## Picking one of the crystals that contain arsenic by its density

I was looking for one among 10 crystals that contain arsenic with a density of 6.57 g/cm³, to within 0.09 g/cm³. Each candidate was calculated in turn in the unnamed plane-wave code using PBEsol. The table below gives the known mean atomic mass of each candidate.

\begin{tabular}{lrr}
\hline
candidate & structure & mean atomic mass (u) \\
\hline
B3AsPN & P3m1 & 25.4 \\
EuIn2As2 & P6\_3/mmc & 106.3 \\
Ga4Bi2AsP & Cm & 100.3 \\
BaBiAsO6 & P312 & 57.5 \\
Ba2TaAsO6 & Fm-3m & 62.7 \\
In6Sb2AsP3 & P3m1 & 91.7 \\
Al2GaAs3 & Imm2 & 58.1 \\
Al2Ga2SbAs2P & Cm & 62.0 \\
AlGaCd2As2S2 & Pm & 66.9 \\
Ga6Sb3AsP2 & Pmm2 & 76.7 \\
\hline
\end{tabular}

I relied on a trend seen in earlier results for crystals that contain arsenic: a higher mean atomic mass mostly came with a higher density. My first pick was Ga4Bi2AsP, with a result of 6.34 g/cm³. Too low, so I moved to a higher mean atomic mass and tried EuIn2As2, whose mean atomic mass is 106.3 u. The result was 6.57 g/cm³. That matched the target of 6.57 g/cm³ within the tolerance, which made this crystal the answer.